For ZrHfO4 (Pc), the strain along [100] under uniaxial stress is varied until the transverse strain is 0.118 % within 0.030 %. All runs use PBE in the unnamed code. The available settings are limited to -1, -0.5, +0.5 and +1 %.

The first run, at -1 %, gives 0.267 %. So far the result is too high, and because a crystal that is stretched in one direction usually shrinks across it, the search moves to +0.5 %: -0.135 %. Taking the last two runs as a straight line, the target falls at about -0.44 %. The closest setting available, -0.5 %, yields 0.134 %. That is close enough to the target, so the search stops here.